**Finding the pressure that gives Co3Pt (Cu3Au type) a chosen net spin moment per atom**

Which pressure gives Co3Pt (Cu3Au type) a net spin moment per atom of 1.318 μB, within 0.006 μB? To find out, we calculate the net spin moment per atom with LDA in GPAW at several settings. The crystal structures used here had been relaxed beforehand with PBEsol. The choice is restricted to 0, 5, 10, 15 and 20 GPa, since these are the only settings at which a run can be made.

At 0 GPa, the starting point, the result is 1.335 μB. An extreme setting was used first, and it produced a value above what we want. The search can only go one way from there. The next run, with 5 GPa, gives 1.306 μB. No available setting meets the tolerance. The neighbours 0 GPa and 5 GPa bracket 1.318 μB, yet both miss it by too much. The best we can offer is 5 GPa, which gives 1.306 μB. Interpolating linearly between them puts the target at roughly 2.9 GPa.